Which of these 9 crystals that contain lead has an effective hole mass of 0.738 mₑ, to within 0.050 mₑ? We find out by calculating candidates one after another with GLLB-SC in GPAW 26.7.0. The crystal structures had been relaxed beforehand with rev-vdW-DF2.

Here is the band gap of each candidate, taken from earlier calculations:

| candidate | structure | band gap (eV) |
|---|---|---|
| Ge3PbTeSe2S | Pm | 0.401 |
| CdPbCl4 | P2/m | 5.285 |
| Sn3PbO4 | Cm | 2.551 |
| Pb2SO | P-4m2 | 1.109 |
| CdPb5S6 | Cmm2 | 1.072 |
| PbZrO3 | P4mm | 4.273 |
| PbBi2Sb2Te7 | P3m1 | 0.522 |
| Sn2Pb2Se3S | Pm | 1.433 |
| SrPbSbI | R3m | 2.104 |

The choice is guided by earlier results for crystals that contain lead, where a larger band gap usually came with a larger effective hole mass. The first candidate is CdPbCl4, and its effective hole mass comes out at 1.506 mₑ. Since the value is too high, we try Sn3PbO4, which has a smaller band gap of 2.551 eV. Result: 1.885 mₑ. Sn3PbO4 moved us further from the target, contrary to the rule of thumb. So band gap alone does not decide it, and we continue. Since the value is too high, we try PbBi2Sb2Te7, which has a smaller band gap of 0.522 eV. Result: 0.086 mₑ. A straight line through the last two results puts the target at a band gap of about 1.257 eV. Of the crystals left, Pb2SO comes nearest, at 1.109 eV, and it gives 0.746 mₑ. This crystal fits the requirement, which wraps up the search after four runs.